# Screening crystals of space group C2/m for a target formation energy

Problem: which of 14 crystals of space group C2/m has a formation energy of -1.49 eV/atom, to within 0.10 eV/atom? We calculate the formation energy with PBEsol in VASP, one candidate at a time. The mean atomic mass is already known for every candidate and is listed below.

```
candidate  mean atomic mass (u)
Ta2Mo2CN3                  76.0
Li4AgF5                    23.1
ZrHfSn2S8                  63.6
W4Mo3                     146.2
MgCu6O7                    37.0
Y2InCu3O6                  48.3
ZrRuN2                     55.1
ZrNb2N3                    53.2
Nb4Cu2O11                  39.7
Co5Pd2                     72.5
Zr2Hf5C7                   82.8
Ca2Ti3O8                   27.1
LaGaO3                     51.3
Zr3Hf2N5                   70.1
```

Previous results for crystals of space group C2/m indicate that the formation energy is mostly higher when the mean atomic mass is higher. That helps us choose among the candidates.

1. The first calculation, for Nb4Cu2O11, gives -2.28 eV/atom.
2. With the value too low, the next choice is ZrHfSn2S8, which has a higher mean atomic mass of 63.6 u and gives -0.94 eV/atom.
3. A linear estimate from the last two points suggests a mean atomic mass near 53.8 u. The closest remaining candidate is ZrNb2N3, at 53.2 u, which gives -1.47 eV/atom.

We have found the crystal we were looking for, after three runs.